### Strain along [1-100] under uniaxial stress and the mean nearest-neighbour distance of BN (P6_3/mmc)

The runs below seek the strain along [1-100] under uniaxial stress at which BN (P6_3/mmc) has a mean nearest-neighbour distance of 1.4544 Å, within 0.0010 Å. All of them were carried out with rev-vdW-DF2 in VASP 6.6.1. Calculations in this data set can be run only at -1.6, -0.8, 0, +0.8 and +1.6 %, and no intermediate settings are available.

A first calculation at +0.8 % returns 1.4515 Å. The result up to here was too low. Given that stretching a crystal usually moves its atoms apart, the appropriate next setting was +1.6 %, and it gave 1.4539 Å. This is within the tolerance of the target, so the search ended here after two runs.